Searching elemental crystals for a given transverse speed of sound

Problem: from 10 elemental crystals, find a crystal with a transverse speed of sound of 3.5 km/s (tolerance 0.1 km/s). The transverse speed of sound is computed with optB88-vdW in VASP for one candidate at a time. For each candidate, the table lists the mean nearest-neighbour distance obtained in earlier calculations.

\begin{tabular}{lrr}
\hline
candidate & structure & mean nearest-neighbour distance (Å) \\
\hline
Co & fcc & 2.4797 \\
Ta & bcc & 2.8692 \\
Hf & fcc & 3.1502 \\
Ti & fcc & 2.8864 \\
Ge & P4\_32\_12 & 2.5461 \\
Si & diamond & 2.3679 \\
Ge & P6\_3/mmc & 2.5054 \\
Zr & fcc & 3.1883 \\
Rh & fcc & 2.7083 \\
Al & fcc & 2.8657 \\
\hline
\end{tabular}

For elemental crystals, earlier results suggest that a larger mean nearest-neighbour distance usually comes with a lower transverse speed of sound, so the choice follows that trend.

For Zr, chosen first, the result is 2.2 km/s. Since the value falls short of the target, we turn to a crystal with a smaller mean nearest-neighbour distance, Al (2.8657 Å). Its result is 2.7 km/s. A candidate with a smaller mean nearest-neighbour distance should bring the value up. The next one is Rh, whose mean nearest-neighbour distance is 2.7083 Å, and it gives 3.5 km/s. This crystal is the one sought, and the search ends.